This entry records a search among 11 crystals that contain magnesium for one with a density of 13.635 g/cm³, to within 0.200 g/cm³. Candidates are calculated one after another using r2SCAN in VASP 6.6.1. The following table gives the known mean atomic mass of each candidate.

```
candidate       structure  mean atomic mass (u)
MgSi2GeN4             I-4                  26.1
Mg3Al            P6_3/mmc                  25.0
Mg2HgTe2S            P3m1                  89.4
MgIr2Si           Heusler                 109.2
LiMgP        half-Heusler                  20.7
Mg3CdO4             P-4m2                  31.2
MgSiN2             Pna2_1                  20.1
Mg2HgAs2             P3m1                  79.8
Mg2GaAgS4          Pmn2_1                  44.3
MgZn3O4              Pmm2                  35.6
Mg3Cd2Se2S3           R3m                  55.2
```

The choice is guided by a trend seen in earlier results for crystals that contain magnesium: where the mean atomic mass is higher, the density is mostly higher as well.

First, Mg3Cd2Se2S3 was calculated, giving 3.654 g/cm³.

The value lies below the target. The next calculation was for Mg2HgTe2S, which has a higher mean atomic mass (89.4 u), and the result was 4.865 g/cm³.

As the value is too low, the search moved to a higher mean atomic mass, choosing MgIr2Si (109.2 u). The calculation gave 13.562 g/cm³.

The result matches the target of 13.635 g/cm³, so this is the crystal that was looked for. The search took three runs.